We search 10 crystals of three elements for a band gap of 1.31 eV, within 0.09 eV. One candidate is calculated at a time, with BLYP+D3(BJ) in SIESTA. The crystal structures were relaxed with PBEsol before these calculations.

The mean atomic mass is already known for each candidate:

| candidate | structure | mean atomic mass (u) |
|---|---|---|
| Ga2CdS4 | I-4 | 54.30 |
| ZnGa2S4 | I-4 | 47.58 |
| KCdF3 | cubic perovskite | 41.70 |
| Ga2HgS4 | I-4 | 66.90 |
| RbTlTe | Pnma | 139.15 |
| Al2GaP3 | Imm2 | 36.10 |
| KZnF3 | cubic perovskite | 32.29 |
| Al5As2P3 | Imm2 | 37.77 |
| Bi3Se4Br | C2/m | 127.84 |
| Ga3SbAs2 | Imm2 | 80.13 |

Earlier results for crystals of three elements show that those with a higher mean atomic mass mostly have a smaller band gap. This guides the choice.

We start with KZnF3. It gives 4.24 eV. Too high. We pick a candidate with a higher mean atomic mass, RbTlTe (139.15 u). The result is 1.25 eV. This crystal is the match. The search took two runs.